Which pressure gives Al3GaIn2N6 (P3m1) a band gap of 1.095 eV within 0.008 eV? Calculations with PBE in the unnamed plane-wave code answer this. Runs are restricted to 0, 2.5, 5 and 10 GPa, with no intermediate settings possible.

At 0 GPa, the first calculation yields 1.024 eV. Since the first run, at the extreme setting, came out too low, the search can only move in one direction. 2.5 GPa comes next and gives 1.069 eV. By a linear estimate, the target lies at about 3.9 GPa. The next run uses 5 GPa, the nearest available, and gives 1.110 eV. No available setting reaches the target of 1.095 eV within the tolerance. The target lies between the results at the neighbouring settings 2.5 GPa and 5 GPa, but neither is close enough. The closest is 5 GPa, with 1.110 eV. A straight line between the two results reaches 1.095 eV at about 4.1 GPa.